### Search for the share of Si replaced by Ge that yields a specified mean nearest-neighbour distance in SiO2 (Fd-3m)

Calculations with SevenNet-0, performed in SevenNet 0.13.0, are used to find the share of Si replaced by Ge that brings the mean nearest-neighbour distance of SiO2 (Fd-3m) to 1.6216 Å within 0.0030 Å. The set of settings for which runs are possible is limited to 0, 25, 50, 75 and 100 %.

A first run at 50 % gives 1.6322 Å. This value is too high. Since a single run does not show in which direction the setting must be changed, a second calculation is performed at 0 %, which gives 1.6147 Å. The last two runs define a straight line that meets the target near 20 %. The closest setting that can be used is 25 %, which gives 1.6223 Å. This result meets the target within the tolerance. The search was accordingly concluded, three runs having been made in all.